For GeBiSbTe4 (single layer), the aim was to find the biaxial strain in its plane at which the minimum direct gap reaches 0.54 eV, to within 0.01 eV. The calculations were made with PBE in Quantum ESPRESSO 7.5. The structures were not relaxed in these calculations but had been relaxed with PBEsol before. Only the settings 0, +1, +2 and +3 % can be run, and no values in between.

At 0 %, the first calculation gave 0.64 eV.

With the extreme setting of the first run giving too high a result, every remaining candidate lay on a single side of it. Of these, +2 % was tried next, and the calculation returned 0.53 eV.

As this is within the tolerance, no further runs were needed. The search took two runs in total.